### Among crystals that contain silicon, one with the right minimum direct gap

One by one, 10 crystals that contain silicon can be calculated with PBE+D3(BJ) in VASP 6.6.1. The question is which of them has a minimum direct gap of 0.84 eV, within 0.20 eV. From earlier calculations, the mean nearest-neighbour distance of each candidate is already known:

```
candidate          mean nearest-neighbour distance (Å)
SiPBr (Ima2)                                     2.260
Si2GeO6 (C222)                                   1.633
SiO2 (I4/mcm)                                    1.673
Al2CdSiO6 (P-3m1)                                1.836
Cs2SiTe4 (P-1)                                   2.878
ZnSiN2 (P3m1)                                    1.781
SiPbS4 (P-4m2)                                   2.342
Si3N4 (Fd-3m)                                    1.803
Si4PbC7 (P-6)                                    1.697
Si3As2O9 (P6_3/m)                                1.660
```

Among crystals that contain silicon, a larger mean nearest-neighbour distance has mostly gone with a smaller minimum direct gap in earlier results, and the search uses this to pick candidates.

1. The first candidate is SiO2, with a minimum direct gap of 5.28 eV.
2. The result lies above the target. We move to a crystal with a larger mean nearest-neighbour distance, SiPbS4 (2.342 Å), and get 0.71 eV.

That matches the target of 0.84 eV within the tolerance, so the search ends with this crystal.